# A target minimum direct gap among crystals of space group Immm that contain nitrogen

To find a minimum direct gap of 1.9 eV within 0.1 eV among 9 crystals of space group Immm that contain nitrogen, the candidates are calculated one by one with LDA in SIESTA 5.4.2.

The mean nearest-neighbour distance of the candidates, as obtained in earlier calculations, is summarised in the following table.

| candidate | mean nearest-neighbour distance (Å) |
|---|---|
| Al2GaN3 | 2.02 |
| Al2InN3 | 2.04 |
| YAl2N3 | 2.06 |
| Sc2GaN3 | 2.16 |
| Sc4InN5 | 2.20 |
| Sc2AlN3 | 2.11 |
| Al2BN3 | 1.86 |
| ScAl2N3 | 2.03 |
| Sc2InN3 | 2.21 |

Within crystals of space group Immm that contain nitrogen, earlier results link a larger mean nearest-neighbour distance to a smaller value of minimum direct gap in most cases. The candidates are chosen accordingly. Starting with ScAl2N3, the minimum direct gap is found to be 2.2 eV. Because the result is too high, YAl2N3 is calculated next. Its mean nearest-neighbour distance of 2.06 Å is larger, and it yields 1.9 eV. The crystal therefore meets the requirement, and no further candidate is examined.